**A crystal of the required effective electron mass among crystals of space group P-43m that contain arsenic**

The exercise asked which of 12 crystals of space group P-43m that contain arsenic had an effective electron mass of 0.438 mₑ, within 0.020 mₑ. The effective electron mass was calculated with r2SCAN in VASP 6.6.1, one candidate at a time.

From earlier calculations, the minimum direct gap was available for all candidates, as shown here.

| candidate | minimum direct gap (eV) |
|---|---|
| Sn3As4 | 0.8 |
| Ga3BAs4 | 1.2 |
| Al4As3P | 1.7 |
| Y2Mg3As4 | 2.0 |
| Ga4As3P | 1.2 |
| GaAl3As4 | 1.7 |
| Al4Sb3As | 1.3 |
| Al3InAs4 | 1.9 |
| Al4AsP3 | 1.6 |
| Al4SbAs3 | 1.1 |
| In4As3P | 0.3 |
| Ga3InAs4 | 0.5 |

Earlier data on crystals of space group P-43m that contain arsenic showed a larger minimum direct gap mostly paired with a larger effective electron mass. The next candidate was chosen with this in mind.

Starting with Al4Sb3As, we found an effective electron mass of 0.184 mₑ.

Since the value was below the target, the search moved to a larger minimum direct gap with Al4AsP3, at 1.6 eV, which gave 0.301 mₑ.

From the last two results, a linear estimate gave a minimum direct gap of about 2.0 eV. Of those not yet calculated, Y2Mg3As4 was nearest at 2.0 eV. It gave 0.430 mₑ.

This crystal met the target within the tolerance, and the search ended after three runs.